### Searching crystals of space group P3m1 for a given effective hole mass

Among 11 crystals of space group P3m1, the search looks for one with an effective hole mass of 0.506 mₑ (within 0.080 mₑ). Each candidate is calculated separately with mBJ in VASP. Structural relaxation was done beforehand with PBE, and the values here were calculated on those structures.

Listed below is the minimum direct gap for each candidate, known from calculations carried out earlier.

```
candidate	minimum direct gap (eV)
HgPbSe2	1.21
YAlN2	3.56
BeCd2SeS2	2.10
Al7GaN8	4.38
HfSi3C4	1.58
ZnHgTeSe	0.66
ZnBeTeSe	2.03
AlGa4InN6	1.95
AlGa2SbP2	0.48
ZnCdHgSe3	1.05
MgBeO2	5.93
```

The choice of candidates is guided by earlier results for crystals of space group P3m1. In these, a larger minimum direct gap has mostly come with a larger effective hole mass.

ZnBeTeSe is calculated first, with a result of 0.383 mₑ. The last result is too low, so a crystal with a larger minimum direct gap is next: BeCd2SeS2, whose minimum direct gap is 2.10 eV. It gives 0.523 mₑ. This crystal fits the search, and no further candidates are needed.